Tuning the maximum zone-centre phonon frequency without LO shift of Ir (hcp) through the biaxial strain in the (0001) plane

The aim is to find the biaxial strain in the (0001) plane at which the maximum zone-centre phonon frequency without LO shift of Ir (hcp) reaches 187.10 cm⁻¹, within 0.50 cm⁻¹. Calculations with PBE in GPAW 26.7.0 are used to answer this. The choice is limited to -3, -2, -1 and 0 %, because runs were possible only at these settings.

The search begins at −2 %, and the result there is 188.87 cm⁻¹. Because the value is too high and one run gives no direction, a second calculation is done at −3 %. The result is 186.77 cm⁻¹. The result lies close enough to 187.10 cm⁻¹ to count as a match, and the search stopped here.